Calculations with HSE06 in VASP were run to find the strain along [100] under uniaxial stress that brought the uniaxial stress of Al3Ga3Sb2As3P (Cm) to -2.731 GPa within 0.300 GPa. No runs could be made outside the settings -3, -1.5, +1.5 and +3 %.

A first calculation at -1.5 % returned -1.692 GPa. Because more stretching needs more tensile stress, and because the value so far was too high, the search continued with -3 %. This run gave -3.377 GPa. Although -2.731 GPa fell between the results for -3 % and -1.5 %, neither was within the tolerance, and these two settings were adjacent. The closest run was -3 %, which gave -3.377 GPa. By linear interpolation, the target corresponded to about -2.4 %.